Our goal is a maximum zone-centre phonon frequency without LO shift of 882.02 cm⁻¹, within 20.00 cm⁻¹, among 15 crystals that contain tantalum. We run PET-MAD-S 1.6 in UPET on one candidate at a time. The table below lists the mean nearest-neighbour distance of each candidate, taken from earlier calculations.

```json
[
  {"candidate": "Hf2TaVSi4", "structure": "Pmmm", "mean nearest-neighbour distance (Å)": 2.5681},
  {"candidate": "TaSi7C8", "structure": "R3m", "mean nearest-neighbour distance (Å)": 1.8982},
  {"candidate": "TiTa2CN2", "structure": "P-6m2", "mean nearest-neighbour distance (Å)": 2.2019},
  {"candidate": "Ta2WMo3", "structure": "Amm2", "mean nearest-neighbour distance (Å)": 2.7259},
  {"candidate": "Ta2VCN2", "structure": "Amm2", "mean nearest-neighbour distance (Å)": 2.0055},
  {"candidate": "Ta5NbV2C8", "structure": "P2/m", "mean nearest-neighbour distance (Å)": 2.1806},
  {"candidate": "TaNb5P6", "structure": "Imm2", "mean nearest-neighbour distance (Å)": 2.5388},
  {"candidate": "TaMo6", "structure": "Fmmm", "mean nearest-neighbour distance (Å)": 2.7258},
  {"candidate": "TaWSi4", "structure": "Cmmm", "mean nearest-neighbour distance (Å)": 2.6301},
  {"candidate": "Ta2W3CN4", "structure": "I4/mmm", "mean nearest-neighbour distance (Å)": 2.1469},
  {"candidate": "Ta3W5", "structure": "Im-3m", "mean nearest-neighbour distance (Å)": 2.7844},
  {"candidate": "ZrTaN2", "structure": "C2/m", "mean nearest-neighbour distance (Å)": 2.2217},
  {"candidate": "Ta2NbWC4", "structure": "R3m", "mean nearest-neighbour distance (Å)": 2.2084},
  {"candidate": "TaNb2P3", "structure": "I4/mmm", "mean nearest-neighbour distance (Å)": 2.4846},
  {"candidate": "Ta2Si2Ge3C", "structure": "Cmm2", "mean nearest-neighbour distance (Å)": 2.2374}
]
```

For crystals that contain tantalum, earlier results suggest that the mean nearest-neighbour distance and the maximum zone-centre phonon frequency without LO shift move in opposite directions: a larger mean nearest-neighbour distance mostly means a lower maximum zone-centre phonon frequency without LO shift. The choice of candidate follows this rule. First we calculate TaNb2P3 and get 372.01 cm⁻¹. The value is below the target, so we go to a smaller mean nearest-neighbour distance. TaSi7C8, with 1.8982 Å, gives 892.16 cm⁻¹. With this result, the crystal we were after has been found.